# Adjusting share of Ag replaced by In to obtain a given density of states near the Fermi level for Ag (hcp)

The question is at which share of Ag replaced by In the density of states near the Fermi level of Ag (hcp) reaches 0.473 states/eV per atom, within 0.010 states/eV per atom. I answer it with vdW-DF2 calculations in VASP 6.6.1. Before these calculations, I had relaxed the crystal structures with r2SCAN. The protocol allows runs at 0, 37.5, 50, 87.5 and 100 % and at no other settings.

My first calculation is at 87.5 %, with a result of 0.452 states/eV per atom. With the value below the target and only one run done, I probe at 50 %. The result is 0.305 states/eV per atom. That was the wrong direction. Next I take 100 %, on the other side, with a result of 0.477 states/eV per atom. This is within the tolerance, so I stop here. Interpolating the results, exactly 0.473 states/eV per atom corresponds to about 98.0 %.

I list the complete sequence of runs below, in the order in which I performed them.

```
share replaced (%)  DOS within 0.4 eV of the Fermi level (states/eV per atom)
87.5                                                                    0.452
50                                                                      0.305
100                                                                     0.477
```